For TiRu (CsCl type), the pressure is varied until the density comes within 0.020 g/cm³ of 8.582 g/cm³, with each setting calculated in GPAW 26.7.0 at the PBE level. Calculations can be performed only at 0, 2, 4 and 6 GPa.

At 2 GPa, a value of 8.536 g/cm³ is obtained in the first run.

The next setting is 6 GPa, since the value so far is too low and pressure raises the density. The run with 6 GPa returns 8.685 g/cm³.

A linear estimate places the target at about 3.2 GPa. Since 4 GPa is the nearest setting available, the next run is made there, with a result of 8.611 g/cm³.

No setting meets the tolerance. The target of 8.582 g/cm³ lies between the results for the neighbouring settings 2 GPa and 4 GPa, but neither result is close enough. The closest is 4 GPa, with 8.611 g/cm³. A straight line between the two results reaches the target at about 3.2 GPa.